### Screening crystals of two elements for a given density

Among 13 crystals of two elements, we look for one with a density of 6.349 g/cm³, within 0.500 g/cm³. Each candidate is calculated in turn with PBEsol+D4 in GPAW.

The mean atomic mass of each candidate is already known and listed below.

```
candidate,structure,mean atomic mass (u)
Ti3Pt,Pm-3n,84.7
ZrS,rock salt,61.6
AgPt3,Cu3Au type,173.3
InTe,rock salt,121.2
TiTe2,CdI2 type,101.0
PtS2,CdI2 type,86.4
Li2Se,antifluorite,31.0
ScS,rock salt,38.5
MnRh,CsCl type,78.9
LiCl,rock salt,21.2
GaF,zinc blende,44.4
CuAu,P4/mmm,130.3
AlCu,CsCl type,45.3
```

The choice of candidate follows a pattern seen earlier for crystals of two elements. Where the mean atomic mass is higher, the density is mostly higher as well.

Starting with ScS, we obtain a density of 3.829 g/cm³. The last value is too low. A higher mean atomic mass points to ZrS, at 61.6 u, which gives 6.039 g/cm³. This crystal is therefore the one sought, and the search ends after two runs.